## Worked example: choosing from crystals of space group F-43m by band gap

We are given 8 crystals of space group F-43m and wish to find one whose band gap lies within 0.1 eV of 0.4 eV. The band gap is computed for a single candidate at a time, with PBEsol in Quantum ESPRESSO. All geometries were taken from earlier relaxations with PBE. The mean atomic mass of each candidate is already known and is given in the table below.

\begin{tabular}{lr}
\hline
candidate & mean atomic mass (u) \\
\hline
MoTeBr & 101.15 \\
VFeCoGe & 59.59 \\
CsKAgSbCl6 & 61.43 \\
CaZnCr4S8 & 40.71 \\
ZrSiO4 & 30.55 \\
TaCo4W & 100.09 \\
MgZnIn4O8 & 48.35 \\
Hf5SnN8 & 80.23 \\
\hline
\end{tabular}

We are guided by earlier results for crystals of space group F-43m: within this group, a higher mean atomic mass mostly goes with a smaller band gap.

For the first candidate, ZrSiO4, we obtain a band gap of 5.0 eV. The result is above the target. The next candidate should have a higher mean atomic mass, and MoTeBr, at 101.15 u, gives 0.4 eV. This is the crystal that meets the target of 0.4 eV, and we stop after two runs.